The question is at which share of In replaced by Sc the Poisson's ratio of In2O3 (R-3c) reaches 0.3076, within 0.0010. Calculations with PBE in the unnamed plane-wave code answer it. The available runs are limited to 0, 25, 50, 75 and 100 %.

A first run is made at 25 %. The result is 0.3220.

The value is too high. The direction is not yet known. A second run at 0 % gives 0.3256.

This step went in the wrong direction. A run on the other side, at 50 %, gives 0.3156.

A straight line through the last two runs reaches the target at about 90 %. The nearest setting available is 100 %. It gives 0.2967.

A linear estimate from the last two runs puts the target near 71 %. The closest available setting is 75 %, which gives 0.3081.

That is within the tolerance, so no further run is needed.